### Locating the strain along [100] under uniaxial stress that yields a desired volume per atom for MoAsP (Cmc2_1)

At which strain along [100] under uniaxial stress does the volume per atom of MoAsP (Cmc2_1) reach 15.46 Å³, within 0.01 Å³? We answer this with PET-OMAD-S calculations in UPET 0.3.1. Only the settings 0, +1.2, +2.4 and +3.6 % are admissible for the calculations.

At +3.6 %, the initial calculation yields 15.71 Å³. +2.4 % is chosen next because the value is too high and stretching a crystal usually gives it more volume. This run gives 15.62 Å³. From a straight line through the last two runs, the target lies near +0.3 %. Running at the nearest setting, 0 %, yields 15.46 Å³. No further adjustment is required, as this result meets the tolerance.